# Searching among crystals with the rutile structure that contain oxygen for a crystal with a chosen lattice parameter a

Target for this search: a lattice parameter a of 4.80 Å, within 0.02 Å, among 10 crystals with the rutile structure that contain oxygen. Candidates are calculated in turn with WC in SIESTA.

The table gives the known mean atomic mass of every candidate.

| candidate | mean atomic mass (u) |
|---|---|
| ZrO2 | 41.07 |
| VO2 | 27.65 |
| TiO2 | 26.62 |
| RuO2 | 44.36 |
| HfO2 | 70.16 |
| GeO2 | 34.88 |
| WO2 | 71.95 |
| PbO2 | 79.73 |
| SiO2 | 20.03 |
| SnO2 | 50.24 |

In earlier results for crystals with the rutile structure that contain oxygen, mean atomic mass and lattice parameter a mostly rise together: a higher mean atomic mass goes with a larger lattice parameter a. This guides the choice. The first candidate is RuO2, with a lattice parameter a of 4.48 Å. Since the result is too low, HfO2 is chosen next for its higher mean atomic mass of 70.16 u, and it gives 4.81 Å. Here the result is within the tolerance around the target 4.80 Å, so this is the crystal sought.